Among 12 crystals of four elements, we seek one whose band gap is 2.40 eV, to within 0.10 eV. Each candidate is calculated in turn with PBE+D3(BJ), using SIESTA. The geometries were not optimized anew: they had been relaxed beforehand with r2SCAN. The known values of the mean atomic mass for the candidates are given in the following table.

```
candidate   structure  mean atomic mass (u)
MgAlGaO4         Imma                  26.4
MgZnSiO4         Imma                  26.0
Ga6Sb2AsP3         C2                  69.1
Cd2AgCCl         Imma                  76.0
Cd2AgCCl       P4/mmm                  76.0
Si3Ge2SnN8         C2                  32.9
HgSnH2O4       Pmc2_1                  48.2
ZnAlGaO4         Imma                  32.3
Cu2ZnSnS4         I-4                  54.9
CaMgSi2O6        C2/c                  21.7
Cd2AgCCl         P4mm                  76.0
In5Sb2AsP2         Cm                  95.4
```

For crystals of four elements, earlier results indicate that the band gap is mostly smaller where the mean atomic mass is higher. The choice of candidate is guided accordingly. We begin with HgSnH2O4, for which the calculation gives 0.38 eV. The result falls short of the target. We therefore turn to CaMgSi2O6, whose mean atomic mass is lower at 21.7 u, and obtain 5.23 eV. A linear estimate from the last two results places the target near a mean atomic mass of 37.2 u. The closest remaining candidate is Si3Ge2SnN8, with 32.9 u. It yields 2.42 eV. This crystal is therefore the one sought, and the search ends here.